**Tuning the minimum direct gap of Sc2AlInO6 (R3): a search over pressure**

The minimum direct gap of Sc2AlInO6 (R3) is calculated at several values of pressure with PBEsol in Quantum ESPRESSO, until it reaches 4.04 eV to within 0.01 eV. Runs can be carried out at 0, 2, 4 and 6 GPa, and nowhere in between.

A first run at 6 GPa yields 4.11 eV.

With the first result too high at an end of the range, only one side of the settings was left to try. Setting 2 GPa came next and yielded 3.96 eV.

The last two runs, joined by a straight line, reach the target at approximately 4.1 GPa. The next run is therefore at 4 GPa, which gives 4.04 eV.

That is close enough to the target of 4.04 eV, and the search stops after three runs.

The runs discussed, in the order in which they were done:

```
pressure (GPa)  minimum direct gap (eV)
6                                  4.11
2                                  3.96
4                                  4.04
```